The question is which of 15 crystals that contain hafnium comes within 0.1000 eV/atom of a formation energy of -2.6256 eV/atom. Calculations with r2SCAN in the unnamed plane-wave code check one candidate at a time.

The mean nearest-neighbour distance of each candidate is known from earlier calculations and appears below.

<table>
<tr><th>candidate</th><th>structure</th><th>mean nearest-neighbour distance (Å)</th></tr>
<tr><td>HfCdN2</td><td>P3m1</td><td>2.1793</td></tr>
<tr><td>ZrHfTi2Si3Ge</td><td>Pm</td><td>2.5599</td></tr>
<tr><td>ZrHfTi2O8</td><td>C2/m</td><td>2.0092</td></tr>
<tr><td>Hf3TaN4</td><td>P4/mmm</td><td>2.2236</td></tr>
<tr><td>NaLaHf2O6</td><td>P4/mmm</td><td>2.2003</td></tr>
<tr><td>ScHfSb</td><td>P4/nmm</td><td>2.9525</td></tr>
<tr><td>ZrHfPb2O6</td><td>Fm-3m</td><td>2.2402</td></tr>
<tr><td>ZrHf4Ti2IrSi8</td><td>Pm</td><td>2.5299</td></tr>
<tr><td>Hf3B2</td><td>P4/mbm</td><td>2.2792</td></tr>
<tr><td>HfW2MoN4</td><td>Pm</td><td>2.1749</td></tr>
<tr><td>ZrHfO4</td><td>Cmmm</td><td>2.0920</td></tr>
<tr><td>Hf3Ni4Si</td><td>Pm</td><td>2.4820</td></tr>
<tr><td>Hf3Ta3Al2C4</td><td>P3m1</td><td>2.3350</td></tr>
<tr><td>HfTiSiGeO8</td><td>Pm</td><td>1.8782</td></tr>
<tr><td>Hf2TaSi2</td><td>P4/mbm</td><td>2.5694</td></tr>
</table>

Earlier results on crystals that contain hafnium guide the selection. Where the mean nearest-neighbour distance is larger, the formation energy is mostly higher as well.

For NaLaHf2O6, the first candidate, the calculation gives -3.4886 eV/atom.

Since the value is too low, we choose Hf3Ta3Al2C4, whose mean nearest-neighbour distance is larger at 2.3350 Å. Its result is -0.7988 eV/atom.

A straight line through the last two results puts the target at a mean nearest-neighbour distance of about 2.2435 Å. Of the remaining candidates, ZrHfPb2O6 comes closest (2.2402 Å) and gives -2.6907 eV/atom.

That is within the tolerance, so this crystal is the one sought. The search stops here.